Calculations with r2SCAN in VASP 6.6.1 were used to determine the share of Nb replaced by Zn for which NbN (WC type) reaches a lattice parameter c of 2.861 Å, within 0.003 Å. Calculations are available only at 0, 5.56, 12.5 and 25 %, so the answer is limited to these settings.

At 25 %, the starting point, the result is 2.819 Å.

With the first run at an extreme setting giving too low a value, there was only one way to go, and 12.5 % was run next, giving 2.847 Å.

From a straight line through the two latest points, the target should lie at about 6.2 %. The closest setting, 5.56 %, gives 2.860 Å.

This is within the tolerance, which ends the search after three runs.

All of these runs are collected in the following table in the order in which they were carried out.

\begin{tabular}{lr}
\hline
share replaced (\%) & c (Å) \\
\hline
25 & 2.819 \\
12.5 & 2.847 \\
5.56 & 2.860 \\
\hline
\end{tabular}